**Finding the pressure that gives Zn3Cd2SeS4 (R3m) a chosen density**

What pressure brings the density of Zn3Cd2SeS4 (R3m) to 4.87 g/cm³? We accept anything within 0.01 g/cm³ and find it with WC calculations in SIESTA. The list of possible settings is short: 0, 0.5, 1 and 1.5 GPa. Nothing outside that list can be run.

We begin at 0 GPa, which gives 4.77 g/cm³. The result is too low. It helps to recall that pressure raises the density. Following that, we try 1 GPa, which gives 4.84 g/cm³. A straight line through the two most recent points crosses the target at about 1.43 GPa. Running at the nearest setting, 1.5 GPa, gives 4.87 g/cm³. That is within the tolerance of the target, so the search ends here.